# Crystals that contain sulfur: a search by basal-plane product of resistivity and mean free path

We search 14 crystals that contain sulfur for one with a basal-plane product of resistivity and mean free path of 16.6 ×10⁻¹⁶ Ω m², allowing 0.7 ×10⁻¹⁶ Ω m² either way. Each candidate is calculated on its own, with PBEsol in the unnamed code.

Each candidate's volume per atom is known from earlier calculations, as shown in this table:

| candidate | volume per atom (Å³) |
|---|---|
| Zr2S (P6_3/mmc) | 19.7 |
| NbS (NiAs type) | 15.1 |
| VS (WC type) | 12.7 |
| Hf2S (P6_3/mmc) | 18.9 |
| Y3Sb2S (P-3m1) | 25.7 |
| Sc2AsS (R-3m) | 18.4 |
| HfS (NiAs type) | 16.5 |
| Lu3Sb2S (P-3m1) | 24.1 |
| LiTiS2 (P-3m1) | 15.3 |
| CuS (NiAs type) | 14.2 |
| ZrS (NiAs type) | 17.1 |
| La3Sb2S (P-3m1) | 30.4 |
| ScS (NiAs type) | 17.4 |
| Ti2S (P6_3/mmc) | 15.5 |

We can use a trend seen in earlier results for crystals that contain sulfur. Those with a larger volume per atom mostly have a larger basal-plane product of resistivity and mean free path, which tells us where to look.

We begin with Lu3Sb2S, and the result is 21.3 ×10⁻¹⁶ Ω m². That is too high, so next we try a crystal with a smaller volume per atom: Zr2S, whose volume per atom is 19.7 Å³. It gives 28.7 ×10⁻¹⁶ Ω m². The value for Zr2S went the wrong way, even though its volume per atom suggested otherwise. So the volume per atom is not all that counts, and we continue. To bring the value down, we go to a crystal with a smaller volume per atom: VS, at 12.7 Å³. This gives 11.1 ×10⁻¹⁶ Ω m². Following a straight line through the two latest results, we want a volume per atom near 14.9 Å³. NbS, with 15.1 Å³, is the closest one left. It gives 7.8 ×10⁻¹⁶ Ω m². The result for NbS moved away from the target, against the rule of thumb. So the volume per atom does not decide everything here, and we carry on with the search. Since the result is too low, the next candidate should have a larger volume per atom. We take Hf2S (18.9 Å³) and get 21.2 ×10⁻¹⁶ Ω m². A linear estimate based on the last two results points to a volume per atom of about 17.6 Å³. We pick ScS, whose volume per atom of 17.4 Å³ is nearest among the remaining crystals, and get 16.4 ×10⁻¹⁶ Ω m². This is the one we were after, with the target of 16.6 ×10⁻¹⁶ Ω m² met, and the search ends after six runs.